Calculations with PBEsol in VASP were performed for one candidate at a time, in order to identify among 8 films that contain phosphorus one whose electron affinity is 3.833 eV, within 0.020 eV. Earlier calculations have provided the band gap for each candidate. These values are given below.

```
candidate           crystal structure                   film  band gap (eV)
GaIn4AsP4(010)                     Cm                  8.2 Å          1.182
Al2In3As3P2(010)                   Cm                  6.2 Å          0.470
Ga2In3As2P3(010)                 Imm2                  8.2 Å          0.837
Al3AsP2(100)                     Imm2                  7.8 Å          1.208
In3SbAsP(11-20)                  P3m1                  4.3 Å          1.424
AlIn4P5(11-20)                    R3m                  8.2 Å          1.307
GaIn3As2P2(010)                    Cm                  8.3 Å          1.165
Ga2In2AsPN2(11-20)                  –  7 Å, P at the surface          0.164
```

Earlier results for films that contain phosphorus show that those with a larger band gap mostly have a smaller electron affinity. This relation was used to guide the choice of candidates.

For Al3AsP2(100), the first candidate, the calculation gave 4.436 eV. This result is too high, so a candidate with a larger band gap was taken next: In3SbAsP(11-20), with a band gap of 1.424 eV. It gave 3.661 eV. A straight line through the last two results indicates a band gap near 1.376 eV. Among those left, AlIn4P5(11-20) (1.307 eV) is nearest and gave 4.045 eV. A band gap between 1.307 eV and 1.424 eV was indicated for the wanted crystal by the results obtained so far and by the rule that guided the search. No remaining candidate has a band gap within that range, and the search was concluded with no crystal found after three runs. The closest value among the crystals examined was 3.661 eV, for In3SbAsP(11-20).